Among 8 crystals that contain indium, which has a band gap of 0.5 eV, within 0.1 eV? To find out, we calculated the band gap of one candidate at a time with PBE+U in GPAW 26.7.0. All structures were taken from an earlier relaxation with PBE.

We list below the mean atomic mass of all candidates, which is known beforehand.

| candidate | structure | mean atomic mass (u) |
|---|---|---|
| InCuO2 | P4mm | 52.6 |
| InBO3 | R-3c | 34.7 |
| InCu7O4 | P2/m | 52.0 |
| InAuO | Cmme | 109.3 |
| InCu3O2 | R-3m | 56.2 |
| Na2CrInO4 | C2/m | 34.6 |
| InCuF4 | Cmmm | 42.4 |
| ScInCu2O4 | P2/m | 43.9 |

The choice is guided by earlier results for crystals that contain indium: those with a higher mean atomic mass mostly have a smaller band gap.

1. Starting with InCuO2, we obtain a band gap of 0.0 eV.
2. Too low a value calls for a lower mean atomic mass. The next candidate is ScInCu2O4, at 43.9 u, and it gives 1.5 eV.
3. Fitting a straight line to the last two results gives a mean atomic mass of about 49.7 u for the target. The next candidate is InCu7O4 (52.0 u), the nearest one remaining, which gives 0.5 eV.

This crystal satisfies the target of 0.5 eV, which ends the search.